Target maximum zone-centre phonon frequency without LO shift among crystals of three elements

Among 12 crystals of three elements, the workflow seeks one with a maximum zone-centre phonon frequency without LO shift within 20.0 cm⁻¹ of 210.8 cm⁻¹, calculating the maximum zone-centre phonon frequency without LO shift with PBE in VASP for one candidate at a time.

The following volumes per atom come from earlier calculations on the candidates.

```
candidate,volume per atom (Å³)
Hf3Si3N8 (R3),11.844
AlInTe3 (P6_3/mmc),32.462
ZrSnTe (P4/nmm),24.711
Ag4I3Cl (Pm-3m),27.570
NbAl2Ni (I4/mmm),14.658
Al3NiPt (P3m1),15.145
FePCl (Pmn2_1),15.492
GaAgSi (half-Heusler),19.044
CsLiS (P6_3/mmc),28.256
GeSn3O8 (Cmmm),11.868
YAlN2 (P-6m2),14.164
La2ZnAu (P4/mmm),26.887
```

For crystals of three elements, the maximum zone-centre phonon frequency without LO shift is mostly lower where the volume per atom is larger, according to earlier results. The next candidate is chosen on this basis.

Starting with GeSn3O8, the result is 727.5 cm⁻¹. Next, with a larger volume per atom: Ag4I3Cl (27.570 Å³), giving 105.4 cm⁻¹. From a straight line through the last two runs, the target lies near a volume per atom of 24.910 Å³. ZrSnTe (24.711 Å³) is nearest among the rest and gives 205.4 cm⁻¹. With this crystal the target 210.8 cm⁻¹ is met, and the search ends after three runs.